Using r2SCAN in the unnamed plane-wave code, we calculate the work function of 9 films with (11-20) faces that contain oxygen one by one until one reaches 2.27 eV within 0.09 eV. Earlier calculations give the mean nearest-neighbour distance of each candidate, as the table lists.

```
candidate,crystal structure,film,mean nearest-neighbour distance (Å)
InCuO2(11-20),P3m1,7.0 Å,1.965
NaMoO2(11-20),R-3m,4.2 Å,2.107
TiAlBi2O6(11-20),R-3,8.3 Å,1.944
Ti6NO2(11-20),P-31m,5.1 Å,2.002
La2CoCuO6(11-20),R-3,5.5 Å,1.941
MoGeO2(11-20),R-3m,4.2 Å,2.051
CaRu2O6(11-20),P-31m,7.8 Å,1.902
LiTiO2(11-20),R-3m,8.6 Å,1.952
Mo2O3(11-20),R-3c,9.3 Å,2.014
```

The search draws on earlier results for films with (11-20) faces that contain oxygen, in which the work function is mostly smaller where the mean nearest-neighbour distance is larger.

We begin with Ti6NO2(11-20), which gives 3.44 eV.

The result exceeds the target. We therefore pick MoGeO2(11-20), whose mean nearest-neighbour distance is larger at 2.051 Å, and obtain 3.80 eV.

Contrary to the rule of thumb, MoGeO2(11-20) takes the value further from the target. The mean nearest-neighbour distance alone does not decide the outcome, and we continue. Since the value lies above the target, we choose a larger mean nearest-neighbour distance and calculate NaMoO2(11-20) (2.107 Å), which gives 2.25 eV.

With this result the search finds its crystal and stops after three runs.